# The electronic permittivity of crystals of space group Fm-3m and the choice of a crystal

Among 13 crystals of space group Fm-3m, one with an electronic permittivity of 5.13, within 0.10, is sought. Candidates are calculated one at a time with r2SCAN in the unnamed plane-wave code.

For each candidate the minimum direct gap is known from earlier calculations and appears in the following table.

```
candidate  minimum direct gap (eV)
Sr2HfSiO6                      4.9
Cs3AlF6                        7.4
Sr2ZrTiO6                      2.9
Cs2SiF6                        8.1
BaSrTi2O6                      2.2
Ba2TaAlO6                      4.1
CaZrF6                         7.7
K2SiF6                         8.6
Sr2HfSnO6                      4.9
Sr2NbInO6                      4.2
Cs2SnF6                        6.8
CaSnF6                         6.7
Ba2LaSbO6                      4.9
```

The choice is guided by earlier results for crystals of space group Fm-3m, in which the electronic permittivity is mostly lower where the minimum direct gap is larger.

The search starts with Cs2SiF6, which gives 1.97.

The result is too low, which points to a smaller minimum direct gap. The next candidate is therefore Sr2ZrTiO6, with a minimum direct gap of 2.9 eV, and it gives 4.80.

A straight line through the last two results puts the target at a minimum direct gap of about 2.3 eV. Of the crystals left, BaSrTi2O6 comes nearest, at 2.2 eV, and gives 5.85.

No untried candidate has a minimum direct gap between 2.2 eV and 2.9 eV, the interval indicated by the results and by the rule guiding the search. The search therefore stops, with the 4.80 of Sr2ZrTiO6 as the nearest result.